### On the pressure at which InTe (rock salt) attains a set mean nearest-neighbour distance

The search concerns InTe (rock salt): which pressure gives a mean nearest-neighbour distance of 3.0365 Å, within 0.0050 Å? It is carried out with PBEsol in SIESTA. Runs are restricted to the settings 0, 1.5, 3 and 6 GPa.

A first run at 0 GPa gives 3.0945 Å.

The value so far is too high. Since pressure usually brings the atoms closer together, 1.5 GPa was run next. It gave 3.0655 Å.

A straight line through the last two runs reaches the target at about 3.0 GPa. The nearest available setting, 3 GPa, gives 3.0389 Å.

This is within the tolerance of the target, and the search ends.